# Finding the pressure that gives Al3O4 (Imma) a chosen lattice parameter b

The target is a lattice parameter b of 6.0926 Å for Al3O4 (Imma), with a tolerance of 0.0030 Å. Runs with PBE in the unnamed plane-wave code are made at different values of the pressure until it is met. No settings other than 0, 1.5, 3 and 6 GPa can be run.

The first setting tried is 3 GPa. It gives 6.0613 Å.

Because pressure usually shortens the lattice parameters, the search can respond to a value that is too low in a definite way. It continues with 1.5 GPa. That run gives 6.0762 Å.

A straight line through the last two runs reaches the target at about -0.2 GPa. The nearest available setting is 0 GPa, which gives 6.0915 Å.

With this value the target is reached within the tolerance. The search is complete.